# Target mean nearest-neighbour distance for GeSe2 (Ibam): search over share of Se replaced by S

The aim is to find the share of Se replaced by S at which the mean nearest-neighbour distance of GeSe2 (Ibam) reaches 2.320 Å, within 0.008 Å. This is determined by calculations with PBE+D3(BJ) in VASP. Runs can be performed at 0, 25, 50, 75 and 100 %, and at no other setting.

The first run, at 100 %, gives 2.242 Å. The first run used the extreme setting at one end of the available range, and its value was already too low. Only settings on one side of it could therefore raise the value, and the next run used 50 %, which gave 2.297 Å. From a straight line through the two latest runs, the target lies at about 29 %. The nearest setting available is 25 %. It gives 2.323 Å. This is within the tolerance, and the search was stopped after three runs.